To find which of 12 crystals that contain germanium has a density of 6.68 g/cm³ within 0.30 g/cm³, candidates are calculated singly with LDA in SIESTA 5.4.2. For each candidate, the mean atomic mass is known in advance:

| candidate | mean atomic mass (u) |
|---|---|
| Si5Ge3 (P-43m) | 44.8 |
| Si3Ge (Pmma) | 39.2 |
| SiGe2Sn3C2 (P3m1) | 69.2 |
| Si5Ge4Sn (R3m) | 55.0 |
| HfSi4Ge2C3 (Imm2) | 47.2 |
| TaNbGe2 (P4/mmm) | 104.8 |
| TiPt7Si5Ge3 (Pm) | 110.7 |
| Si9Ge5 (R3m) | 44.0 |
| SrNi2Ge2 (I4/mmm) | 70.1 |
| GeSn4C3 (R3m) | 72.9 |
| Zr3Ge2Sn3C4 (P3m1) | 68.6 |
| Si3GeO8 (C2/m) | 23.7 |

Among crystals that contain germanium, a higher mean atomic mass has mostly gone with a higher density in earlier results. The search uses this to pick the next candidate.

For Si5Ge3, the first candidate, the density comes out as 3.58 g/cm³. This is too low, so a crystal with a higher mean atomic mass is next: GeSn4C3, at 72.9 u. It gives 6.55 g/cm³. After two runs, GeSn4C3 gives 6.55 g/cm³, which meets the target of 6.68 g/cm³.